This search aims to find the share of Si replaced by Ge at which PtSi (Pnma) attains a lattice parameter b of 3.7658 Å, to within 0.0200 Å, using MACE-MPA-0 calculations in MACE. Only the settings 0, 25, 50, 75 and 100 % were available for the calculations, and any answer must be drawn from them.

A first calculation at 0 % gives 3.5968 Å.

With the first run at a limit of the range and its value too low, the search could move in one direction only. It turned next to 50 %, and the result was 3.6797 Å.

The previous step moved toward the target without reaching it, so we continue to 100 %, which yields 3.7925 Å.

Since the target falls between the values at 50 % and 100 %, we try 75 %, which lies in between, and obtain 3.7172 Å.

Neither 75 % nor 100 % meets the target within the tolerance, even though these neighbouring settings give results on either side of 3.7658 Å. The smaller deviation belongs to 100 %, which gives 3.7925 Å, while a straight line between the two results reaches the target near 91 %.